Searching crystals that contain iron for a target transverse speed of sound

The question is which of 13 crystals that contain iron reaches a transverse speed of sound of 2.569 km/s, with a tolerance of 0.060 km/s. MACE-MPA-0 calculations in MACE test one candidate at a time. The table lists the volume per atom for each candidate, taken from earlier calculations.

| candidate | structure | volume per atom (Å³) |
|---|---|---|
| FeCo3B4 | Cm | 7.8 |
| Li4FeCuO4 | P2/m | 10.0 |
| FeGe2 | P4/mmm | 14.5 |
| Mn3FeRu12 | Im-3m | 13.5 |
| Fe2NiIr | P3m1 | 12.8 |
| Fe4Co3Ni | Im-3m | 11.7 |
| Fe7Ni2 | P-31m | 11.7 |
| Fe3Co4Ni5 | P4/mmm | 11.2 |
| Mn3Fe3SbP2 | P-6 | 12.5 |
| FePd4 | R-3m | 14.9 |
| MnFePdPt | Cmmm | 14.6 |
| Fe2Co2Pd | R3m | 12.6 |
| Mn2FeCo2Ni7 | Pm | 11.3 |

Within crystals that contain iron, volume per atom and transverse speed of sound mostly move in opposite directions in earlier results, with a larger volume per atom giving a lower transverse speed of sound. This guides which candidate comes next. Calculated first, Fe3Co4Ni5 gives a transverse speed of sound of 3.104 km/s. The result is too high. Next is Fe2Co2Pd, whose volume per atom is larger at 12.6 Å³, and it gives 2.533 km/s. Its result matches the target of 2.569 km/s within the tolerance, and the search stops after two runs.